The question was which of 9 crystals of the WC type comes to a maximum zone-centre phonon frequency without LO shift of 359 cm⁻¹, within 10 cm⁻¹. I calculated the maximum zone-centre phonon frequency without LO shift one candidate at a time with r2SCAN in VASP. From earlier calculations, the mean nearest-neighbour distance of each candidate is already known, as the table below shows.

| candidate | mean nearest-neighbour distance (Å) |
|---|---|
| VC | 2.1117 |
| MoN | 2.1809 |
| TaN | 2.2291 |
| NbAl | 2.8672 |
| AgRu | 2.7142 |
| TiAl | 2.8464 |
| ZrSe | 2.7498 |
| TiSe | 2.6008 |
| RuMo | 2.7294 |

Among crystals of the WC type, a larger mean nearest-neighbour distance has mostly gone with a lower maximum zone-centre phonon frequency without LO shift in earlier results, which helped decide which candidate to try.

For NbAl, the first one I calculated, the result was 342 cm⁻¹.

The value fell short, so I went on to TiAl, whose mean nearest-neighbour distance of 2.8464 Å is smaller. It came out at 353 cm⁻¹.

That matches 359 cm⁻¹, so this crystal is the one the search was after.